**VC (rock salt): biaxial strain in the (001) plane required for a target Fermi velocity**

Calculations with LDA (VWN) in FLEUR determine at which biaxial strain in the (001) plane the Fermi velocity of VC (rock salt) reaches 4.81 ×10⁵ m/s within 0.02 ×10⁵ m/s. The structures had been relaxed with r2SCAN before these calculations. Calculations are available only at -2, -1, 0, +1 and +2 %.

Starting at 0 %, the result is 4.66 ×10⁵ m/s. Too low, but with one run the direction is unknown. A second run at +2 % gives 4.49 ×10⁵ m/s. A linear estimate from the last two runs puts the target at about -1.8 %. The nearest setting available is -2 %, which gives 4.82 ×10⁵ m/s. This is within tolerance of the target, and the search ends.